**Locating a chosen maximum zone-centre phonon frequency without LO shift among crystals that contain indium**

Which of 15 crystals that contain indium has a maximum zone-centre phonon frequency without LO shift of 372.02 cm⁻¹, within 30.00 cm⁻¹? To find out, the maximum zone-centre phonon frequency without LO shift is calculated with SevenNet-0 in SevenNet 0.13.0 for one candidate at a time. For every candidate the bulk modulus is already known from earlier calculations. The table below collects these values.

| candidate | structure | bulk modulus (GPa) |
|---|---|---|
| Ga2In5As6P | R3m | 47.8 |
| Li7InO4 | C2/m | 40.5 |
| In3As2P | Imm2 | 46.3 |
| LaIn2SiGe | I4mm | 55.4 |
| In3Ag5O4 | C2/m | 45.9 |
| In7Au4Sb | R3m | 46.9 |
| Mg2Al3InO8 | Cm | 162.3 |
| Al2In3As5 | Cm | 50.5 |
| GaIn4Sb3As2 | I-4m2 | 40.1 |
| AlIn4AsP4 | Cm | 58.6 |
| AlIn3Tl2Sb6 | C222 | 37.3 |
| In4SiO8 | C2/m | 101.3 |
| InAg5AsO6 | P312 | 114.3 |
| ScInSi2O7 | C2 | 150.2 |
| GaIn2Sb2As | P3m1 | 38.8 |

In the search that follows, one guide is the trend seen earlier for crystals that contain indium: where the bulk modulus is higher, the maximum zone-centre phonon frequency without LO shift is mostly higher as well.

The search starts with Ga2In5As6P. Its maximum zone-centre phonon frequency without LO shift is 297.07 cm⁻¹. Below the target as it is, this result calls for a crystal with a higher bulk modulus. The choice falls on AlIn4AsP4, with 58.6 GPa, which gives 386.51 cm⁻¹. Since this falls within the tolerance, the search is complete and this crystal is the answer.